Looking among films that contain magnesium for a given surface energy

Among 14 films that contain magnesium, we look for one with a surface energy of 0.69 J/m², to within 0.06 J/m². Each candidate is calculated in turn with MACE-MPA-0+D3(BJ), using MACE. Before choosing, we list the mean nearest-neighbour distance of each candidate, which earlier calculations have already provided.

| candidate | crystal structure | film | mean nearest-neighbour distance (Å) |
|---|---|---|---|
| MgHgO2(11-20) | P3m1 | 6.7 Å | 2.009 |
| Mg2Ge3O8(100) | C2/m | 9.7 Å | 1.907 |
| MgSe(110) | zinc blende | 10.5 Å | 2.528 |
| Mg4Te3Se(11-20) | P3m1 | 11.3 Å | 2.667 |
| MgHf2O5(001) | Cmcm | 10.5 Å | 1.973 |
| MgGeO3(100) | C2/m | 10.7 Å | 1.879 |
| SrMg2CO(11-20) | P3m1 | 5.6 Å | 2.192 |
| Mg3Se2S(11-20) | P3m1 | 6.2 Å | 2.453 |
| Mg4SiGe(101) | P4/mmm | 14.5 Å | 2.689 |
| MgCd4Te2Se3(11-20) | R3m | 4.4 Å | 2.620 |
| Mg4ZnO5(100) | C2/m | 12.9 Å | 2.018 |
| MgAlInO4(11-20) | R3m | 6.6 Å | 1.918 |
| Mg3CdO4(010) | Cm | 6.7 Å | 1.964 |
| MgCdSe2(11-20) | R3m | 8.5 Å | 2.555 |

In earlier results for films that contain magnesium, the mean nearest-neighbour distance and the surface energy mostly move in opposite directions: a larger mean nearest-neighbour distance tends to come with a lower surface energy. This informs which candidate we take.

Our first choice is MgCd4Te2Se3(11-20). The result is 0.36 J/m². Too low. The next candidate, Mg3Se2S(11-20), has a smaller mean nearest-neighbour distance of 2.453 Å and gives 0.68 J/m². That matches the target of 0.69 J/m², so this crystal is the one sought.